# Selecting a crystal from the crystals that contain silicon by its Drude plasma energy

To find a crystal among 12 crystals that contain silicon with a Drude plasma energy of 4.618 eV (within 0.100 eV), candidates were calculated one after another at the PBEsol level using GPAW 26.7.0.

Table entries below give the Fermi velocity of each candidate as known from earlier calculations.

| candidate | mean Fermi velocity (×10⁵ m/s) |
|---|---|
| WSiGe2 (P-4m2) | 3.09 |
| ZrHfSiGe (P4/mmm) | 4.05 |
| ZrTiSi2 (P2/m) | 4.12 |
| WSi (WC type) | 4.88 |
| HfTiSi2 (P4/mmm) | 3.25 |
| IrRuSiGe (P4mm) | 5.00 |
| NbSiC2 (P3m1) | 3.07 |
| CaSi (Cmcm) | 3.74 |
| TiNbSi2 (R-3m) | 3.58 |
| NbSiC2 (P-4m2) | 3.58 |
| TaNiSi (half-Heusler) | 3.87 |
| Pt2SiGe (P4/mmm) | 6.75 |

The choice among the candidates is guided by earlier results for crystals that contain silicon, in which a higher Fermi velocity mostly came with a higher Drude plasma energy.

A first calculation for CaSi gives 3.027 eV. With the result below the target, we turned to IrRuSiGe, whose Fermi velocity of 5.00 ×10⁵ m/s is higher, and found 5.856 eV. On a linear estimate from the two most recent results, the target corresponds to a Fermi velocity near 4.45 ×10⁵ m/s. The closest remaining candidate is ZrTiSi2, at 4.12 ×10⁵ m/s. Its result is 4.577 eV. As this value agrees with 4.618 eV within the tolerance, this is the crystal sought, and the search ends here.